We looked for the biaxial strain in the (001) plane that brings the density of B3AsN2 (I-4m2) to 4.71 g/cm³ (tolerance 0.01 g/cm³), calculating with PET-MAD-S 1.6 in UPET. Only -1.6, -0.8, 0, +0.8 and +1.6 % can be used as settings for the runs.

The first run, at 0 %, gives 4.66 g/cm³. Because stretching a crystal usually lowers its density, a result that is too low calls for a move towards -1.6 %. That run gives 4.76 g/cm³. From the last two runs, a linear estimate gives roughly -0.80 %. The run at -0.8 %, the closest available, yields 4.71 g/cm³. That is within the tolerance of the target, so the search stops here.